Calculations with PBE in VASP 6.6.1 determine at which biaxial strain in the (0001) plane the volume per atom of Zr2HfNb2O10 (R-3m) reaches 10.749 Å³ within 0.010 Å³. Computations were restricted to -2, -1, 0, +1 and +2 %.

We start at 0 %, which gives 10.822 Å³.

Because stretching a crystal usually gives it more volume, a value that is too high calls for -1 %. This gives 10.755 Å³.

The target of 10.749 Å³ is thus met within tolerance, after two runs.